A target minimum direct gap of 3.02 eV for MgSiN2 (Pna2_1), within 0.01 eV, is approached by varying the thickness of a film with (010) faces, with each run computed using PBE+D3(BJ) in CP2K. Structural relaxation was performed separately, using PBE, before the properties were computed. Runs could be performed at 6.5, 9.7, 13 and 16.2 Å only.

At 13 Å, a value of 3.24 eV is obtained. Being too high, this value is followed by a second run at 16.2 Å, which is needed to determine the direction of change and gives 3.28 eV. Since the previous step increased the deviation, a run on the opposite side, at 9.7 Å, is performed and gives 3.15 eV. The change was in the correct direction yet insufficient. A run further along, at 6.5 Å, yields 3.02 eV. The target of 3.02 eV is thus met within the tolerance, and no further runs were required.